**Finding the pressure at which Mg3ZnO4 (Pm-3m) has the minimum direct gap we want**

Which pressure brings the minimum direct gap of Mg3ZnO4 (Pm-3m) to 3.62 eV? We accept anything within 0.04 eV. To find out, we run PBEsol in VASP 6.6.1. The catch is that runs exist for 0, 5, 10, 15 and 20 GPa and for nothing in between.

First try: 0 GPa. That gives 3.36 eV. At the extreme setting used first, the computed value is too low. The remaining settings lie on a single side, and 5 GPa is taken next. It gives 3.61 eV. That result falls inside the tolerance. The search ends here, with two runs in total.